The question addressed here is at which pressure the density of LiInPCl (R3m) comes to 4.366 g/cm³ within 0.040 g/cm³. Calculations with PBE+D3(BJ) in VASP provide the answer. Calculations are available only at the settings 0, 2, 4 and 8 GPa.

A first calculation at 0 GPa yields 3.511 g/cm³. Physical reasoning fixes the next step. The present value is too low, and pressure raises the density, so the search continues with 4 GPa, giving 4.059 g/cm³.

A straight line through the last two runs reaches the target at about 6.2 GPa. The nearest available setting is 8 GPa, which gives 4.366 g/cm³. This value lies within the tolerance of the target, so the search stops here.